# Finding the pressure that gives HfWO5 (I4mm) a chosen minimum direct gap

The pressure is varied until the minimum direct gap of HfWO5 (I4mm), calculated with PBEsol in CP2K, lies within 0.010 eV of 1.832 eV. The structures were relaxed beforehand with r2SCAN. The choice is limited to 0, 4, 8 and 12 GPa, since runs are possible only there.

A first run at 0 GPa yields 1.548 eV. Too low at the end of the range: the first run leaves only one side to search. Running 4 GPa next gives 1.616 eV. Since the last step fell short, the search moves on to 8 GPa, which gives 1.701 eV. Through the last two results, a straight line meets the target at about 14.2 GPa, so the next run is at 12 GPa. It gives 1.833 eV. That is close enough to 1.832 eV. The search needed four runs in all.

The following table gives every run in the sequence in which it was carried out.

| pressure (GPa) | minimum direct gap (eV) |
|---|---|
| 0 | 1.548 |
| 4 | 1.616 |
| 8 | 1.701 |
| 12 | 1.833 |